Here I determine the strain along [110] under uniaxial stress at which SiO2 (rutile) reaches a minimum direct gap of 5.42 eV, within 0.02 eV, by calculation with PBEsol in VASP. For the calculations, I am limited to -2, -1, 0, +1 and +2 %.

I start at 0 %, which gives 5.32 eV.

This is too low, and one run does not tell me which way to go, so I try +2 %. It gives 5.13 eV.

The straight line through the last two runs crosses the target at about −1.1 %. I therefore calculate at −1 %, the nearest setting, which yields 5.41 eV.

The result lies within the tolerance, and I end the search.